### Tuning the lattice parameter a of AlGa3P4 (Amm2) by varying the pressure

At which pressure does the lattice parameter a of AlGa3P4 (Amm2) come to 3.835 Å, within 0.004 Å? This is found out here by a series of calculations with LDA, carried out in GPAW 26.7.0. Calculations can be run only at the following settings: 0, 1.5, 3, 4.5 and 6 GPa.

First, the calculation is run at 0 GPa, giving 3.846 Å. So far the result is too high. It is known that pressure usually shortens the lattice parameters. Accordingly, 1.5 GPa is tried next, and 3.825 Å is obtained. Settings 0 GPa and 1.5 GPa are neighbours, and their results enclose the target, 3.835 Å. Neither of them is close enough, so the search ends without a match. The best result, 3.825 Å, is given by 1.5 GPa. By linear interpolation, the target would be reached at about 0.8 GPa.